One at a time, candidates from 11 crystals that contain zirconium are calculated with PBE in Quantum ESPRESSO 7.5, until one shows a band gap of 4.98 eV within 0.20 eV. Structural relaxation was done beforehand with PBEsol, a different method from that of the calculations themselves. The table below gives the mean atomic mass of every candidate, which is known in advance.

```
candidate	structure	mean atomic mass (u)
ZrHfSi2O8	I-4m2	37.8
ZrWN2	P-6m2	75.8
ZrTaW	Imma	152.0
ZrHfO4	P4/mmm	55.6
ZrTiWMoO8	Pm	45.6
ZrO2	Pca2_1	41.1
KLaZr2O6	Amm2	45.6
Ba4Zr3TiO12	Im-3m	53.1
ZrSnSe4	I-4	87.6
Zr2HfCN2	P-3m1	66.8
Zr2HfTiO8	Pmm2	44.7
```

The choice is guided by a trend seen in earlier results for crystals that contain zirconium: those with a higher mean atomic mass mostly show a smaller band gap.

First, ZrWN2 is calculated. Its band gap is 0.00 eV.

The value falls short of the target. Next is ZrHfSi2O8, which has a lower mean atomic mass (37.8 u), and it gives 4.85 eV.

This crystal is the one that was looked for, so the search ends after two runs.